**Al5NiCuPt2 (P3m1): reaching a target uniaxial stress by varying the strain along [0001] under uniaxial stress**

For Al5NiCuPt2 (P3m1), the strain along [0001] under uniaxial stress is changed until the uniaxial stress comes to 1.346 GPa, within 0.100 GPa. Method: PET-MAD-S 1.6. Program: UPET 0.3.1. Runs are available only at -1.5, -0.75, +0.75 and +1.5 %.

At -0.75 %, the first run gives -0.761 GPa.

Current value: too low. It is known that more stretching needs more tensile stress. That points to +1.5 %, which gives 1.415 GPa.

This meets the target of 1.346 GPa. No further runs.